Determination of the pressure that sets the maximum zone-centre phonon frequency without LO shift of FeNi (P4/mmm)

To find the pressure giving FeNi (P4/mmm) a maximum zone-centre phonon frequency without LO shift of 269.67 cm⁻¹ (tolerance 0.90 cm⁻¹), a series of MACE-MPA-0 calculations was run in MACE 0.3.16. Calculations are available only at the following settings: 0, 1.5, 3 and 6 GPa.

The search starts at 1.5 GPa, with a result of 255.53 cm⁻¹. The value is too low, and the direction of change is not yet known, so a second run is made at 3 GPa, giving 260.22 cm⁻¹. A straight line through the last two points meets the target at about 6.0 GPa, so the next run is at 6 GPa, the nearest available setting. It gives 269.84 cm⁻¹. This is within the tolerance, and the search ends.